The aim is to identify, among 13 crystals of space group P4/mmm, a crystal with a transverse speed of sound within 0.100 km/s of 5.356 km/s. The transverse speed of sound is obtained with PBE in the unnamed code for a single candidate at a time.

The following table gives the mean atomic mass of every candidate, which is available beforehand:

\begin{tabular}{lr}
\hline
candidate & mean atomic mass (u) \\
\hline
BaSnSO2 & 64 \\
NaLiSc2Te4 & 79 \\
LiZnCu2 & 50 \\
CaHfAl2O6 & 37 \\
Ba2ZrSnO6 & 58 \\
YCd4PO4 & 63 \\
TiAlCo2 & 48 \\
CoAu & 128 \\
SrCaTa2O6 & 59 \\
MgIn3 & 92 \\
Ba2GaSbO6 & 56 \\
Sc2CN & 29 \\
NiAg & 83 \\
\hline
\end{tabular}

Earlier results for crystals of space group P4/mmm show that those with a higher mean atomic mass mostly have a lower transverse speed of sound. This guides the choice of candidates.

Starting with YCd4PO4, one obtains a transverse speed of sound of 2.382 km/s.

This is too low, so a crystal with a lower mean atomic mass is taken next: Sc2CN, whose mean atomic mass is 29 u. It gives 5.289 km/s.

This value agrees with the target of 5.356 km/s within the tolerance, so this crystal is the one sought.